The goal is to find, among 10 crystals of the CsCl type, one with a linear thermal expansion coefficient at 300 K of 18.4 ×10⁻⁶/K ± 0.8 ×10⁻⁶/K. Each candidate is calculated with PET-OMAD-S in UPET. The table lists the shear modulus of each candidate, taken from earlier calculations.

```
candidate,shear modulus (GPa)
YMg,21
YRh,31
SrLi,8
YIr,28
LuHg,28
TlHg,3
LuAu,34
NbMo,57
LuPd,35
SrHg,18
```

Previous results for crystals of the CsCl type show shear modulus and linear thermal expansion coefficient at 300 K moving in opposite directions in most cases, with a higher shear modulus usually paired with a smaller linear thermal expansion coefficient at 300 K. This guides the selection. For SrHg, the first candidate, the calculated linear thermal expansion coefficient at 300 K is 25.3 ×10⁻⁶/K. Above the target, so the search turns to a higher shear modulus. YIr, at 28 GPa, yields 8.9 ×10⁻⁶/K. A linear estimate from the last two results points to a shear modulus near 22 GPa. The closest remaining candidate is YMg, at 21 GPa, with a result of 15.6 ×10⁻⁶/K. The search was aimed at 18.4 ×10⁻⁶/K and is now closed without a result. Going by the results and the rule used to pick candidates, the shear modulus should lie between 18 GPa and 21 GPa. No untried candidate sits in that interval. The best approach came from YMg, with 15.6 ×10⁻⁶/K.